Adjustment of the lattice parameter c of Hf2CN (R-3m) through the share of Hf replaced by Ti

The aim is to identify the share of Hf replaced by Ti for which the lattice parameter c of Hf2CN (R-3m) equals 15.85 Å to within 0.01 Å. This is addressed by calculations with UPET 0.3.1 at the PET-OMat-S level. Only the settings 0, 7.14, 12.5 and 25 % could be sampled in the runs.

At 12.5 %, a value of 15.81 Å is obtained. As the value is too low and one run gives no indication of the direction to take, the calculation is repeated at 25 %, yielding 15.63 Å.

Since the previous step was in the wrong direction, a run on the other side is made at 7.14 %, yielding 15.85 Å. The target value, 15.85 Å, is thus reached within the tolerance, and the search was stopped.